The search covers 11 crystals that contain tin and seeks a band gap of 2.5 eV, within 0.1 eV. The band gap of each candidate is calculated separately with PBE in PySCF. Each candidate's mean atomic mass is known in advance and appears in the following table.

| candidate | structure | mean atomic mass (u) |
|---|---|---|
| SnPb4TeSeS3 | Imm2 | 125.03 |
| K2SnBr6 | P4/mnc | 75.15 |
| Ge6SnPb | Pm | 95.21 |
| MnZnNiSn | P4mm | 74.43 |
| SnC | zinc blende | 65.36 |
| EuSnN2 | P3m1 | 74.67 |
| Sr2TiSnO6 | P4/mmm | 43.78 |
| AuSn4 | Ccce | 134.36 |
| BaTiSnPbO6 | Imm2 | 60.71 |
| CaZr2SnSe6 | P4/mmm | 81.51 |
| Ba2TiSnO6 | Amm2 | 53.72 |

For crystals that contain tin, earlier results indicate that the mean atomic mass and the band gap mostly move in opposite directions: a higher mean atomic mass tends to accompany a smaller value of band gap. The choice of candidates follows this.

The search starts with Ge6SnPb, whose band gap comes out as 0.0 eV. The result lies below the target. The search therefore moves to Sr2TiSnO6, whose mean atomic mass is lower at 43.78 u, and obtains 2.5 eV. This crystal matches the target 2.5 eV, so the search stops here after two runs.